Here we look for the strain along [11-20] under uniaxial stress at which the transverse strain of In4Te2SeS (P3m1) equals -0.136 %, within 0.030 %, based on PET-OMat-S+D3(BJ) calculations in UPET. Runs are available only at the following settings: -1, -0.5, +0.5 and +1 %.

Starting at -0.5 %, the calculation gives 0.142 %. So far the result is too high. It is known that a crystal that is stretched in one direction usually shrinks across it, which points the search toward +1 %. That run gives -0.294 %. A straight line through the last two runs reaches the target at about +0.46 %. The nearest available setting is +0.5 %, which gives -0.143 %. This result is close enough to the target of -0.136 %, and the search stops after three runs.